The task is to find a crystal with a maximum atomic spin moment of 2.027 μB, within 0.090 μB, among 13 films that contain platinum. The maximum atomic spin moment of each candidate is computed separately with PBE in FLEUR. All structures had been relaxed with PBEsol before these calculations were made. For each candidate, the density of states near the Fermi level from earlier calculations is:

| candidate | crystal structure | film | DOS within 0.2 eV of the Fermi level (states/eV per atom) |
|---|---|---|---|
| NiPtIr(0001) | – | 13 Å, Ir at the surface | 1.5 |
| Co2PtIr(001) | – | 9 Å, Pt at the surface | 1.5 |
| Fe2PdPt(110) | Pmmm | 8.7 Å | 0.9 |
| NiPt3(001) | C2/c | 8.9 Å | 1.7 |
| FePt(110) | P4/mmm | 11.4 Å | 0.9 |
| Fe2Ni3Pt3(111) | – | 8 Å, Pt at the surface | 0.7 |
| FeCo2Pt(110) | Pmmm | 8.4 Å | 0.9 |
| VPt3(111) | Cu3Au type | 8.9 Å | 1.2 |
| Fe3Co5Pt2(110) | – | 10 Å, Pt at the surface | 0.9 |
| Ni4Pd2Pt3(001) | – | 12 Å, Pd at the surface | 1.5 |
| Co2PdPt(001) | – | 9 Å, Pt at the surface | 1.1 |
| Al3Co5Pt2(110) | – | 10 Å, Pt at the surface | 0.9 |
| CrPtTe2(11-20) | P-3m1 | 8.4 Å | 0.7 |

Earlier results for films that contain platinum show that those with a higher density of states near the Fermi level mostly have a smaller maximum atomic spin moment. This guides the choice of the next candidate.

Start with NiPt3(001). The result is 0.914 μB. This is too low, so a crystal with a lower density of states near the Fermi level is tried next: VPt3(111), whose density of states near the Fermi level is 1.2 states/eV per atom. It gives 1.115 μB. The result is below target, so a lower density of states near the Fermi level is called for. FePt(110) has 0.9 states/eV per atom and comes out at 3.098 μB. A linear estimate based on the last two runs points to a density of states near the Fermi level of about 1.1 states/eV per atom. Co2PdPt(001), at 1.1 states/eV per atom, is the nearest remaining choice and gives 1.991 μB. The condition is satisfied, and the search is complete after four runs.